# Matching a wanted Debye temperature among crystals of space group P-3m1

In this exercise we look among 11 crystals of space group P-3m1 for one with a Debye temperature of 458 K, within 10 K. The Debye temperature is calculated for one candidate at a time with PET-OMat-S in UPET 0.3.1. The following table shows the known mean atomic mass of all candidates.

| candidate | mean atomic mass (u) |
|---|---|
| MgCd2Se2S | 73.19 |
| HfMo2N3 | 68.74 |
| Mn2Pd | 72.10 |
| Cd2SnTe2Se | 112.95 |
| Sn2PbSe2S | 105.77 |
| Ni3Au5Sn8 | 131.91 |
| ZrTaAlC | 77.79 |
| CuAgSn2 | 102.21 |
| VMnAs2 | 63.93 |
| Nb2N3 | 45.57 |
| Al2GaAs3 | 58.08 |

For crystals of space group P-3m1, earlier results suggest that a higher mean atomic mass mostly goes with a lower Debye temperature. This trend helps us decide which candidate to try next.

We start with Cd2SnTe2Se, whose Debye temperature comes out as 193 K. The result lies below the target. Following the rule of thumb, we pick a crystal whose mean atomic mass is lower, namely HfMo2N3 (68.74 u), and obtain 460 K. This matches the target of 458 K, so the search stops after two runs.